Which of 10 films that contain cadmium has an electron affinity of 3.191 eV, within 0.040 eV? We calculate the electron affinity with HSE06 in VASP, one candidate at a time. Geometry: relaxed with PBEsol before the calculations shown here.

The table lists the band gap for each candidate. These values come from earlier calculations.

| candidate | crystal structure | film | band gap (eV) |
|---|---|---|---|
| CdHgSeS(11-20) | R3m | 4.2 Å | 2.5 |
| MgZn2CdS4(11-20) | R3m | 9.8 Å | 3.4 |
| Zn3CdHgS5(11-20) | R3m | 7.8 Å | 2.7 |
| ZnCdHgTe3(010) | Imm2 | 9.0 Å | 1.9 |
| CdBiBrO2(010) | P2_1/m | 4.2 Å | 4.1 |
| Cd2Si2SbP3(11-20) | – | 8 Å, Sb at the surface | 1.0 |
| CdPdO3(010) | Cc | 21.3 Å | 0.2 |
| CdCN2(110) | I-42d | 10.3 Å | 3.5 |
| CdHg2Te3(010) | – | 14 Å, Te at the surface | 1.3 |
| Cd2PCl(11-20) | P3m1 | 6.5 Å | 2.0 |

Earlier results for films that contain cadmium give a useful rule. A larger band gap mostly comes with a smaller electron affinity. So the band gap guides the choice.

For MgZn2CdS4(11-20), the first candidate, the electron affinity is 3.271 eV.

Above the target. Next candidate: CdCN2(110), with a larger band gap of 3.5 eV. Result: 3.202 eV.

So the search ends with this crystal, close enough to 3.191 eV.